Using MACE 0.3.16 and MACE-MPA-0, the elastic constant C33 of 11 crystals of space group P3m1 is calculated one candidate at a time until a value of 194.59 GPa within 10.00 GPa is found.

Listed below is the mean nearest-neighbour distance of every candidate, as known from earlier calculations.

```
candidate,mean nearest-neighbour distance (Å)
Mg4GeSnO8,1.928
CoNiCu3Pt,2.528
BaCd2SbP,2.891
Si20Sn3C,2.312
Si7C5,1.859
B2PN,1.701
AlIn3P3N,2.354
Al2GaCu2,2.475
TaNbN,2.168
InBAsN,1.864
TiCu,2.659
```

A trend is known from earlier results for crystals of space group P3m1: a larger mean nearest-neighbour distance mostly goes with a lower elastic constant C33. It is applied here to guide the choice.

The first candidate is Si7C5, with a calculated elastic constant C33 of 320.92 GPa. With the result too high, TaNbN is calculated next, as its mean nearest-neighbour distance of 2.168 Å is larger. The value obtained is 453.63 GPa. The value obtained for TaNbN moved in the wrong direction, so the mean nearest-neighbour distance alone does not decide the outcome. Further candidates are calculated. A larger mean nearest-neighbour distance is sought because the last value is too high. The candidate BaCd2SbP (2.891 Å) is taken and gives 70.22 GPa. By linear estimate, the target corresponds to a mean nearest-neighbour distance of about 2.656 Å. The next candidate is therefore TiCu, whose mean nearest-neighbour distance is 2.659 Å. It gives 196.65 GPa. The target of 194.59 GPa is met, so this is the crystal that was looked for.